Calculations with PET-OMat-S (UPET 0.3.1) were used to establish which biaxial strain in the (001) plane brings the density of MnNiO2 (P2/m) to 5.88 g/cm³, with a tolerance of 0.02 g/cm³. At -3, -1.5, 0, +1.5 and +3 %, and at no other setting, runs could be performed.

A value of 5.78 g/cm³ is obtained in the first run, at 0 %.

So far the result is too low, and stretching a crystal usually lowers its density. The search therefore moves to −3 %, where the value is 5.98 g/cm³.

A straight line through the last two runs reaches the target at about −1.5 %. The nearest available setting is −1.5 %, which gives 5.88 g/cm³.

That is close enough to 5.88 g/cm³, and the search concludes after three runs.